Goal: find one of 13 crystals of space group I-42d that contain arsenic with a lattice parameter a of 5.9365 Å, within 0.0500 Å. Candidates are calculated one by one with PBEsol in the unnamed code. The mean atomic mass is already known for each candidate:

\begin{tabular}{lr}
\hline
candidate & mean atomic mass (u) \\
\hline
SiSnAs2 & 74.2 \\
In2BiAs & 128.4 \\
BeSnAs2 & 69.4 \\
CaSiAs2 & 54.5 \\
ZnSnAs2 & 83.5 \\
ZnSiAs2 & 60.8 \\
CdPbAs2 & 117.4 \\
GeSnAs2 & 85.3 \\
ZnGeAs2 & 72.0 \\
MgGeAs2 & 61.7 \\
CdGeAs2 & 83.7 \\
AgAsN2 & 52.7 \\
SiPbAs2 & 96.3 \\
\hline
\end{tabular}

The choice follows a trend seen in earlier results for crystals of space group I-42d that contain arsenic. When the mean atomic mass is higher, the lattice parameter a is mostly larger too.

The search begins with ZnGeAs2, which gives 5.6552 Å. This falls short. The next candidate, ZnSnAs2, has a higher mean atomic mass of 83.5 u. Its result is 5.8394 Å. A straight line through the last two results points to a mean atomic mass of about 89.6 u. So GeSnAs2, with 85.3 u, is next. This gives 6.9104 Å. Above the target, so we move to a lower mean atomic mass. CdGeAs2 has 83.7 u and gives 5.9429 Å. This is the crystal the search looked for.